## The bulk modulus of crystals that contain zinc and the choice of a crystal

Which of 9 crystals that contain zinc reaches a bulk modulus of 67 GPa, within 1 GPa, is settled by calculation. With Stillinger-Weber in LAMMPS 22 Jul 2025, the candidates are treated one at a time. We begin from the mean nearest-neighbour distance of the candidates, available from earlier calculations and listed below.

```
candidate   structure  mean nearest-neighbour distance (Å)
Zn3Cd2TeS4        R3m                                 2.43
Zn6Te5S            Cm                                 2.54
Zn4HgTe5          I-4                                 2.66
Zn3CdTe2S2       Cmm2                                 2.48
Zn5CdTe2S4         Cm                                 2.43
Zn5CdSe2S4       P3m1                                 2.38
Zn3TeS2            R3                                 2.41
Zn6Se5S          P3m1                                 2.43
Zn2HgSeS2        Imm2                                 2.41
```

Within crystals that contain zinc, earlier results show a larger mean nearest-neighbour distance mostly paired with a lower bulk modulus, and this is what guides the choice here. Starting with Zn5CdSe2S4, we find a bulk modulus of 81 GPa. Too high. Following the rule of thumb, we choose Zn3Cd2TeS4, whose mean nearest-neighbour distance of 2.43 Å is larger, and find 88 GPa. Against expectation, Zn3Cd2TeS4 ends up further from the target. The mean nearest-neighbour distance is a guide, not a law, and the search continues. To bring the value down, we move to a larger mean nearest-neighbour distance and take Zn6Te5S, at 2.54 Å. The calculation gives 67 GPa. Its result lies within the tolerance of the target, so this is the crystal sought, found after three runs.